At what pressure does the density of NbSi3Ge2C2 (P3m1) reach 4.94 g/cm³, within 0.01 g/cm³? Calculations with PET-OMat-S in UPET 0.3.1 are used to answer this. Results can be obtained at 0, 2, 4 and 6 GPa and at no other setting.

The search begins at 0 GPa, which gives 4.85 g/cm³.

The search has so far produced a value that is too low. Because pressure raises the density, it proceeds to 2 GPa, where the result is 4.94 g/cm³. This falls within the tolerance of the target, so the search ends.